The share of Cl replaced by I at which Cs2HgPdCl6 (I4/mmm) has a lattice parameter a of 8.33 Å (tolerance 0.05 Å) is determined from a series of PW91 calculations with SIESTA 5.4.2. Calculations are available only at 0, 16.7, 50, 83.3 and 100 %.

The first run, at 100 %, gives 8.54 Å. The value from the first run, taken at the outermost setting, was too high. This left one side of the range open, and 83.3 % was tried next, with the result 8.34 Å. This is within the tolerance of the target, and the search ends.